To find the strain along [11-20] under uniaxial stress that brings the minimum direct gap of InSe (P-6m2) to 0.933 eV (within 0.010 eV), I ran a series of HSE06+D3 calculations in VASP. Keep in mind that I can only compute at 0, +1.2, +2.4 and +3.6 %.

First I tried 0 %. That gives 1.220 eV. With the first run placed at one end of the range of settings and its result too high, all remaining candidates lie on a single side. Among them, +1.2 % comes next, and it gives 1.127 eV. Linearly, the last two runs point to about +3.7 %. I used +3.6 %, the nearest available setting, which comes out at 0.939 eV. That falls inside the tolerance, and the search took three runs in total.

For reference, this is the full list of runs, in the order they were done.

```
strain (%)  minimum direct gap (eV)
0                             1.220
1.2                           1.127
3.6                           0.939
```